Which of 10 crystals that contain cobalt has a net spin moment per atom of 0.30 μB, within 0.05 μB? To answer this, the net spin moment per atom was calculated for one candidate at a time with RPBE in GPAW. The geometries used here come from an earlier relaxation with PBEsol.

For reference, the table below lists the density of states near the Fermi level of all candidates, taken from earlier calculations.

```
candidate  structure  DOS within 0.2 eV of the Fermi level (states/eV per atom)
CoCu         WC type                                                        0.9
MnCoNiPd        Pmm2                                                        0.8
Al2CoPt       P4/mmm                                                        0.3
FeCoB2        Pmn2_1                                                        0.6
CoCu            Pmmn                                                        0.9
CoPb2N2       I4/mmm                                                        0.6
Fe2Co3Ni3       R-3m                                                        1.4
CoNiCu2         P4mm                                                        0.7
AlCoCu2         P4mm                                                        0.5
CoCu       NiAs type                                                        1.0
```

Among crystals that contain cobalt, a higher density of states near the Fermi level has mostly gone with a larger net spin moment per atom in earlier results, and the choice of candidates follows this trend. The search opens with CoCu (Pmmn), whose net spin moment per atom comes out at 0.76 μB. The value lies above the target. The search therefore moves to FeCoB2, whose density of states near the Fermi level of 0.6 states/eV per atom is lower, and obtains 0.27 μB. This matches 0.30 μB within the tolerance, and the search ends with this crystal.